Selection of a crystal by maximum zone-centre phonon frequency without LO shift from crystals that contain tellurium

The aim is to find which of 8 crystals that contain tellurium has a maximum zone-centre phonon frequency without LO shift of 200.4 cm⁻¹, within 6.0 cm⁻¹. The maximum zone-centre phonon frequency without LO shift is calculated with rVV10 in the unnamed code, one candidate at a time.

Earlier calculations give the volume per atom of each candidate, listed below.

| candidate | volume per atom (Å³) |
|---|---|
| Ge2As2Te5 (P-3m1) | 29.0 |
| Ga4TeSeS2 (P3m1) | 25.4 |
| In2Te3 (Cmc2_1) | 35.3 |
| PbAs2Te2O2 (R-3m) | 22.1 |
| Ge3SnTeSe3 (Pm) | 27.3 |
| ZrTe2 (CdI2 type) | 31.4 |
| ReTeS (R3m) | 21.8 |
| Ta5Te2 (I4/mmm) | 21.9 |

The choice is guided by earlier results for crystals that contain tellurium: where the volume per atom is larger, the maximum zone-centre phonon frequency without LO shift is mostly lower.

The search begins with ReTeS, at 353.2 cm⁻¹. Since the value exceeds the target, Ge2As2Te5 follows, with a larger volume per atom (29.0 Å³) and a result of 176.0 cm⁻¹. A linear estimate from the last two results gives a volume per atom of about 28.0 Å³. The closest remaining candidate, Ge3SnTeSe3 at 27.3 Å³, yields 198.0 cm⁻¹. The result is within tolerance, and the search ends with this crystal after three runs.